Target: formation energy equal to -2.525 eV/atom within 0.090 eV/atom, among 14 crystals of space group I4mm. Method PBE, code VASP, one candidate per run.

Known mean nearest-neighbour distances from earlier calculations, per candidate:

```
candidate   mean nearest-neighbour distance (Å)
Pb5Te2SeS2                                2.949
K2OsI5Br                                  2.938
CaYGaO4                                   2.038
InBiTeO2                                  2.483
MgTi2PbO6                                 1.940
Pb5Te3SeS                                 3.082
VSiGe                                     2.603
ZrTiGe2O6                                 1.961
KLaWO4                                    2.124
Sr2ScS3F                                  2.452
SrPd2AsP                                  2.622
HfAlFe2Sb                                 2.538
TiCuPbO4                                  2.044
Ca3TaBiO7                                 2.109
```

Among crystals of space group I4mm, a larger mean nearest-neighbour distance has mostly gone with a higher formation energy in earlier results, so the search uses that.

1. I started with ZrTiGe2O6. Result: -2.235 eV/atom.
2. Above target, so the next candidate has a smaller mean nearest-neighbour distance: MgTi2PbO6 at 1.940 Å. It gives -2.558 eV/atom.

This crystal meets the target within the tolerance. Total: two runs.